Here we look for a crystal with a shear modulus of 105 GPa, within 2 GPa, among 12 crystals of space group I4/mmm that contain nitrogen. One candidate at a time is calculated with PET-MAD-S 1.6 using UPET.

Here is the formation energy of every candidate, taken from earlier calculations:

```
candidate,formation energy (eV/atom)
Sc2BN3,-0.98
ZrTi4N5,-1.94
Sc2AlN3,-1.87
Ti2VCN2,-1.52
Ta2W3CN4,-0.38
Ta4CN2,-0.92
YSc2AlN4,-1.81
Sc2GaN3,-1.51
Hf4TiN5,-1.92
Sc2InN3,-1.44
Ti2Nb2CN3,-1.42
YSc2InN4,-1.54
```

What do earlier results for crystals of space group I4/mmm that contain nitrogen tell us? Mostly, a higher formation energy goes together with a lower shear modulus, and we will let this guide the choice.

First on the list is Ti2VCN2, which gives a shear modulus of 151 GPa. Because the result is too high, we choose Ta4CN2, whose formation energy of -0.92 eV/atom is higher. Its result is 108 GPa. The value lies above the target. A crystal with a higher formation energy is therefore next: Ta2W3CN4, whose formation energy is -0.38 eV/atom. It gives 105 GPa. This is the crystal we were looking for, so the search is finished.